What share of Sc replaced by Al brings the shear modulus of ScNi (CsCl type) to 79.1 GPa, within 1.0 GPa? This was settled by calculations with PBEsol, using VASP 6.6.1. Calculations are restricted to the settings 0, 33.3, 66.7 and 100 %, and no others can be run.

At 0 %, the first run gave 50.3 GPa.

Since the first run already used an extreme setting and its value came out too low, the search could only continue in one direction. The next run was made at 33.3 %, which gave 53.6 GPa.

The step brought the value closer, but not close enough, so 100 % was tried next, further in the same direction. It gave 79.7 GPa.

This lies within the tolerance, and the search was stopped after three runs.

From interpolation between the runs, about 98.5 % would be needed for exactly 79.1 GPa.